Among 8 crystals that contain potassium, a crystal with a band gap of 1.06 eV, to within 0.10 eV, was sought. Candidates were calculated one after another with HSE06@PBE, using GPAW 26.7.0. The atomic positions and cell shapes were taken from an earlier relaxation with PBEsol.

The mean atomic mass of each candidate was already known and is listed in the following table.

```
candidate,structure,mean atomic mass (u)
KYSO,P2/m,44
RbKH2,P4/mmm,32
CsKS3,Cmc2_1,54
K2PtCl6,Fm-3m,54
K5AuAs2,P6_3/mmc,68
KMgAs,P6_3mc,46
KSr2AsI2,P-6m2,91
K3SbO4,P2/c,38
```

The choice of candidates was guided by earlier results for crystals that contain potassium, in which the band gap was mostly smaller where the mean atomic mass was higher.

RbKH2 was calculated first, and its band gap was found to be 3.82 eV. As the value exceeded the target, the next candidate was K5AuAs2, whose mean atomic mass was higher at 68 u. The result was 1.02 eV. With this result the search was complete, as the crystal met the target.